Which strain along [1-100] under uniaxial stress gives Cd8SeS7 (P3m1) the wanted volume per atom

This search looks for the strain along [1-100] under uniaxial stress at which the volume per atom of Cd8SeS7 (P3m1) comes to 25.016 Å³, within 0.010 Å³, using PBEsol+D3(BJ) in SIESTA 5.4.2. For this question, the workflow performs runs at 0, +1.5, +3 and +4.5 % and at no intermediate setting.

We start at 0 % and obtain 24.792 Å³.

The current result is too low, and stretching a crystal usually gives it more volume. The next run therefore uses +3 % and yields 24.944 Å³.

From a linear estimate on the last two points, the target lies at about +4.4 %. The run at the nearest setting, +4.5 %, gives 25.013 Å³.

This value falls within the tolerance, and the search concludes.